The question is which of 8 crystals of space group I4/mmm that contain silver has an elastic constant C12 of 47.09 GPa, within 2.00 GPa. The elastic constant C12 is calculated for one candidate at a time, with SevenNet-0 in SevenNet 0.13.0. The table below gives the formation energy for each candidate. These values come from earlier calculations.

\begin{tabular}{lr}
\hline
candidate & formation energy (eV/atom) \\
\hline
NiCu2Ag & 0.14 \\
LiAgS & -0.69 \\
Ag5Hg4 & 0.06 \\
Mg2Ag & -0.16 \\
Cu4Ag5 & 0.09 \\
Cd4Ag5 & -0.06 \\
LiAgO & -1.04 \\
Ag5Au4 & -0.05 \\
\hline
\end{tabular}

Among crystals of space group I4/mmm that contain silver, a higher formation energy mostly goes with a higher elastic constant C12. Earlier results show this. We use it to choose the next candidate. Ag5Au4 is the first candidate. It gives an elastic constant C12 of 96.20 GPa. This is above the target. A lower formation energy should help. LiAgS has a formation energy of -0.69 eV/atom, and its result is 40.58 GPa. This result is too low. A crystal with a higher formation energy is tried next. That is Mg2Ag, with a formation energy of -0.16 eV/atom. It gives 46.29 GPa. This is within the tolerance of the target. This crystal is the one we were looking for.